Using PET-MAD-S 1.6 in UPET, we work through 10 crystals of three elements, one at a time, in search of a shear modulus of 35 GPa within 2 GPa. The following table shows the volume per atom of each candidate, taken from earlier calculations.

\begin{tabular}{lrr}
\hline
candidate & structure & volume per atom (Å³) \\
\hline
CdZnS2 & Pmc2\_1 & 22.30 \\
GaIn3P4 & Pm & 24.28 \\
GaInP2 & Cm & 22.83 \\
VZn2Al & P4/mmm & 13.69 \\
TiTaRu2 & P4/mmm & 15.26 \\
Nb6AlPb & Pm-3 & 18.44 \\
Zn3Cd4Te7 & Imm2 & 32.20 \\
MgNbMo2 & P2/m & 16.75 \\
SiSn3Se8 & C2/m & 25.41 \\
KBeSb & P6\_3/mmc & 27.78 \\
\hline
\end{tabular}

Earlier results establish a rule that holds for crystals of three elements: as the volume per atom rises, the shear modulus mostly falls. This rule steers the search. The search starts at KBeSb, whose shear modulus is 25 GPa. The value falls short of the target, so we move to SiSn3Se8, whose volume per atom of 25.41 Å³ is smaller. It gives 20 GPa. The result for SiSn3Se8 moves away from the target, against the rule of thumb, so the volume per atom does not decide the matter on its own. We continue with GaInP2, whose volume per atom is smaller at 22.83 Å³, because the last result is too low. This yields 40 GPa. A linear estimate from the last two results places the target near a volume per atom of 23.47 Å³. The nearest remaining candidate is GaIn3P4 (24.28 Å³), which yields 35 GPa. This crystal meets the target of 35 GPa, and the search stops.